# Finding the biaxial strain in the (001) plane that sets the strain normal to the plane of Cu3Pd (Cu3Au type)

This search looks for the biaxial strain in the (001) plane at which Cu3Pd (Cu3Au type) has a strain normal to the plane of −1.32 %, within 0.30 %. Each run uses MEAM in LAMMPS. Runs are available only at -2, -1, +1 and +2 %.

The first setting is −2 %. It gives 2.88 %.

The last result was too high. The next setting was chosen on the side indicated by a known effect. That effect is that a crystal that is stretched in a plane usually gets thinner across it. With −1 %, the value is 1.44 %.

From a straight line through the last two runs, the target lies at about +0.9 %. At +1 %, the nearest setting, the result is −1.44 %.

The target of −1.32 % is reached within the tolerance. The search ends here after three runs.